The aim is to find, among 13 crystals of three elements, one whose minimum direct gap equals 3.553 eV within 0.200 eV. Candidates are calculated one at a time with HSE06, using VASP 6.6.1. All structures used here were relaxed beforehand with PBE. The candidates and their known mean atomic mass are as follows.

```
candidate         mean atomic mass (u)
Cs2TiCl6 (Fm-3m)                    58
Sr2TiO4 (I4/mmm)                    41
GeC2O6 (C222)                       21
InPS3 (Immm)                        48
Li7Ag2N3 (R-3m)                     26
Zn2CdS3 (I-4m2)                     57
Sr2In2O5 (Ima2)                     54
La4N2O3 (Pnnm)                      70
MgTiO3 (R-3)                        24
YGa2N3 (P3m1)                       45
HfSi2O6 (C2/c)                      37
In3AsP2 (I-4m2)                     80
LiInTe2 (R3m)                       94
```

The choice of candidates follows a trend from earlier results for crystals of three elements: a higher mean atomic mass mostly comes with a smaller minimum direct gap. LiInTe2 is calculated first and gives a minimum direct gap of 0.649 eV. The value is too low. We therefore turn to Cs2TiCl6, whose mean atomic mass is lower at 58 u, and obtain 3.638 eV. This crystal meets the target, and no further candidates are examined.